Target: a volume per atom of 14.041 Å³ for Al3CoCu (P3m1), within 0.040 Å³. Parameter: biaxial strain in the (11-20) plane. Method: PBEsol in VASP. Permitted settings for the runs: -2, -1, 0, +1 and +2 %.

At 0 %, the calculated value is 13.838 Å³.
So far the value is too low. It is known that stretching a crystal usually gives it more volume. The next setting is therefore +1 %, which gives 14.032 Å³.
This meets the target of 14.041 Å³ within the tolerance, and the search stops here.